Goal: find the biaxial strain in the (100) plane at which the effective hole mass of W4TeSe6S (Cm) is 0.992 mₑ, give or take 0.010 mₑ. The calculations are done with optB88-vdW in CP2K. These calculations start from structures that had already been relaxed with r2SCAN+D3(BJ). The available settings are -2.25, -1.5, -0.75 and 0 %, and no others can be run.

Our first run is at 0 %, with a result of 0.897 mₑ. With the first run at one end of the range and its value too low, the remaining choices all lie on one side. Running -1.5 % gives 1.021 mₑ. The target sits between -1.5 % and 0 %, so we go to -0.75 % and get 0.953 mₑ. Neither -1.5 % nor -0.75 % gets within the tolerance, even though the target of 0.992 mₑ lies between their results and no other setting sits between them. -1.5 % comes closest with 1.021 mₑ. Drawing a straight line between the two results gives about -1.18 % for the target.